Calculations with LDA in CP2K were performed for one candidate at a time, in order to identify among 8 crystals of space group P3_121 one whose band gap is 3.4 eV, within 0.2 eV.

The volume per atom of each candidate, as known from earlier calculations, is listed in the following table.

| candidate | volume per atom (Å³) |
|---|---|
| HgS | 19.96 |
| SiSe2 | 23.99 |
| CO2 | 6.98 |
| TiO2 | 19.09 |
| B2O3 | 8.61 |
| CdSe | 23.64 |
| SiS2 | 20.19 |
| Se | 23.08 |

Earlier results for crystals of space group P3_121 show that those with a larger volume per atom mostly have a smaller band gap. This relation was used to guide the choice of candidates. The calculation for SiSe2, taken first, gave 1.3 eV. As the value fell short of the target, TiO2, whose volume per atom is smaller at 19.09 Å³, was calculated next and gave 3.4 eV. Since the result corresponds to the target of 3.4 eV, this crystal was taken as the one sought.